We searched 11 crystals of three elements for an effective electron mass of 0.657 mₑ within 0.020 mₑ, calculating one candidate at a time with RPBE in VASP 6.6.1. Structures were relaxed beforehand with PBE.

The band gap of each candidate is known from earlier calculations and listed below.

| candidate | band gap (eV) |
|---|---|
| LiBF4 (Cmcm) | 8.616 |
| AlGaS3 (R3c) | 1.481 |
| NaReO4 (I4_1/a) | 3.783 |
| Cs5Ca2As3 (I4/mmm) | 0.318 |
| SiGeO4 (P2_1) | 4.385 |
| Si4PbC5 (R3m) | 0.448 |
| HfZnO3 (Cm) | 2.884 |
| NaBF4 (Cmcm) | 8.052 |
| Cd2SeS (Cm) | 0.911 |
| CuBF4 (Cmcm) | 2.078 |
| AgBF4 (Cmcm) | 3.329 |

Earlier results show that, for crystals of three elements, the effective electron mass is mostly larger when the band gap is larger. This guides which candidate comes next.

Starting with Cs5Ca2As3, the effective electron mass comes out as 0.239 mₑ. Too low. Next is AlGaS3, with the larger band gap of 1.481 eV, giving 0.165 mₑ. AlGaS3 took the value further from the target despite its band gap, so the rule of thumb has limits here. We continue. Since the value is too low, we pick AgBF4 with its larger band gap (3.329 eV) and obtain 0.676 mₑ. This lies close enough to the target of 0.657 mₑ, which makes this crystal the answer.